**Searching among crystals of three elements for a given linear thermal expansion coefficient at 300 K**

The task is to find which of 13 crystals of three elements has a linear thermal expansion coefficient at 300 K of 14.4 ×10⁻⁶/K, within 1.0 ×10⁻⁶/K. The linear thermal expansion coefficient at 300 K is calculated for one candidate at a time, with PET-OMAD-S in UPET. The following table gives the shear modulus of every candidate, as found in earlier calculations.

| candidate | structure | shear modulus (GPa) |
|---|---|---|
| SnPbTe2 | R-3m | 21.98 |
| CaPbSe2 | P4/mmm | 26.07 |
| Sr2NCl | R-3m | 30.72 |
| MgTiO3 | R-3 | 87.27 |
| KHgAs | P6_3/mmc | 17.38 |
| Zr3TiC4 | Pm-3m | 145.42 |
| GaAlN2 | P3m1 | 106.25 |
| LaNbO4 | C2/c | 34.95 |
| Al3Rh2Ru | P-3m1 | 111.72 |
| BaClF | P4/nmm | 19.00 |
| NiSiGe | half-Heusler | 39.15 |
| LaIr2Si2 | I4/mmm | 102.99 |
| HfZnCu2 | Heusler | 36.08 |

Within crystals of three elements, those with a higher shear modulus have in earlier results mostly shown a smaller linear thermal expansion coefficient at 300 K, so the shear modulus serves as a guide when choosing among the candidates.

The search starts with KHgAs, for which the result is 30.7 ×10⁻⁶/K. The result is too high, so we pick MgTiO3, which has a higher shear modulus of 87.27 GPa. Its calculation gives 8.7 ×10⁻⁶/K. The value is too low. A lower shear modulus should help, so we take NiSiGe, whose shear modulus is 39.15 GPa, and obtain 13.0 ×10⁻⁶/K. On a straight line through the last two points, the target corresponds to a shear modulus of about 23.48 GPa. We therefore take SnPbTe2, whose shear modulus of 21.98 GPa is the closest left, and obtain 32.4 ×10⁻⁶/K. Taking the last two results as points on a straight line places the target at a shear modulus near 37.91 GPa. With 36.08 GPa, HfZnCu2 is the nearest remaining candidate. It gives 14.4 ×10⁻⁶/K. This is the crystal we were looking for, so the search ends here after five runs.